Task: among 10 crystals that contain tantalum, find one whose effective hole mass is 0.41 mₑ, within 0.06 mₑ. Candidates are computed one after another. We use LDA in Quantum ESPRESSO.

The table gives the minimum direct gap for each candidate. These values come from earlier calculations.

| candidate | structure | minimum direct gap (eV) |
|---|---|---|
| Ba2TaBiO6 | Fm-3m | 2.55 |
| Li7TaO6 | R3 | 4.77 |
| TaVO5 | Pm | 1.28 |
| TaPb2BiO6 | Fm-3m | 0.73 |
| YTaO4 | P2/c | 4.40 |
| TaAgO3 | cubic perovskite | 2.18 |
| YTaS4 | P2/c | 1.11 |
| TaCoSn | half-Heusler | 1.49 |
| Li2TaSbO6 | R3 | 3.62 |
| TaNbB2O8 | I-4m2 | 3.14 |

The choice rests on earlier results for crystals that contain tantalum. There, a larger minimum direct gap mostly comes with a larger effective hole mass. The first calculation is for TaPb2BiO6. It yields 0.32 mₑ. The value is too low. We choose YTaS4, whose minimum direct gap is larger, at 1.11 eV. It returns 0.39 mₑ. This crystal fits. The search is complete after two runs.